Adjusting biaxial strain in the (0001) plane to reach a set mean nearest-neighbour distance for FeNi2SbO6 (R3)

Calculations with PET-OMat-S in UPET serve to determine the biaxial strain in the (0001) plane at which FeNi2SbO6 (R3) reaches a mean nearest-neighbour distance of 1.995 Å, within 0.002 Å. Calculations can be carried out only at the following settings: -2, -1, 0, +1 and +2 %.

The first run, at 0 %, gives 2.005 Å.

So far the result is too high, and stretching a crystal usually moves its atoms apart. This points to -2 % as the next setting, which yields 1.986 Å.

Drawing a straight line through the last two results points to about -1.1 %. At -1 %, the nearest setting available, the result is 1.995 Å.

The search is complete, since this value is within the tolerance.